Density of states near the Fermi level across films that contain tin

This entry looks for a density of states near the Fermi level of 0.532 states/eV per atom, to within 0.010 states/eV per atom, among 12 films that contain tin, calculating one candidate at a time with PBE in GPAW 26.7.0. Previous calculations give these mean nearest-neighbour distances for the candidates.

\begin{tabular}{lrrr}
\hline
candidate & crystal structure & film & mean nearest-neighbour distance (Å) \\
\hline
TiSnAs2Te2(100) & Imm2 & 7.3 Å & 2.6732 \\
Cu2AgSn(100) & P2\_1/m & 10.0 Å & 2.6459 \\
Ga9SnPb2(010) & – & 8 Å, Pb at the surface & 2.6113 \\
NiCu2Sn(001) & Cmcm & 8.6 Å & 2.5960 \\
AuSn4(001) & Ccce & 13.1 Å & 2.8365 \\
ZrSn2(010) & Fddd & 12.1 Å & 2.9722 \\
LuAuSn(110) & – & 7 Å, Au at the surface & 2.8694 \\
LiAuSn(11-20) & P6\_3/mmc & 4.7 Å & 2.7691 \\
GeSnC2(11-20) & R3m & 5.1 Å & 1.7470 \\
GaSn(10-10) & NiAs type & 3.8 Å & 2.8528 \\
CuSn4(110) & Ccce & 11.3 Å & 2.7021 \\
TiSnTe4(110) & Imma & 8.5 Å & 2.7507 \\
\hline
\end{tabular}

Earlier results for films that contain tin show that those with a larger mean nearest-neighbour distance mostly have a higher density of states near the Fermi level. This guides the choice among the candidates. For LiAuSn(11-20), the first candidate, the calculated density of states near the Fermi level is 0.606 states/eV per atom. With the value too high, Cu2AgSn(100) comes next for its smaller mean nearest-neighbour distance of 2.6459 Å, and it gives 0.360 states/eV per atom. A linear estimate from the last two results places the target near a mean nearest-neighbour distance of 2.7320 Å. The closest remaining candidate is TiSnTe4(110) (2.7507 Å), which gives 0.386 states/eV per atom. All three runs are done, and the search stops without a crystal that meets the target of 0.532 states/eV per atom. By the rule we followed and the values in hand, the mean nearest-neighbour distance should lie between 2.7507 Å and 2.7691 Å. Among the candidates not yet tried, none lies there. Best so far: LiAuSn(11-20), with 0.606 states/eV per atom.